The task is to find a crystal with a mean nearest-neighbour distance of 2.5726 Å, within 0.0070 Å, among 8 crystals that contain tantalum. Calculations run one by one with rev-vdW-DF2 in VASP 6.6.1. Candidates and their known mean atomic mass:

```
candidate          mean atomic mass (u)
TaW2MoS8 (Pmm2)                   75.09
Ta2NbReSe8 (P3m1)                106.07
Hf2TaSe4S2 (P3m1)                101.99
TaMoSe4 (P2/m)                    98.80
TaSnTe4 (P-6m2)                  135.01
TaV2ReS8 (P2/m)                   60.46
TaW3Si5 (Cm)                      96.99
TaReSn2S8 (P2/m)                  71.75
```

The search relies on earlier results for crystals that contain tantalum. In these, the mean nearest-neighbour distance is mostly larger where the mean atomic mass is higher. The search starts with TaReSn2S8, which gives 2.4600 Å. The value is too low, so the search moves to a higher mean atomic mass. TaW2MoS8 has 75.09 u, and its result is 2.4234 Å. The rule of thumb fails for TaW2MoS8. Other factors besides the mean atomic mass matter. The search continues. We need a higher value, so we choose TaMoSe4 with its higher mean atomic mass of 98.80 u. It gives 2.5736 Å. The target was 2.5726 Å. This crystal meets it. No further candidates are needed.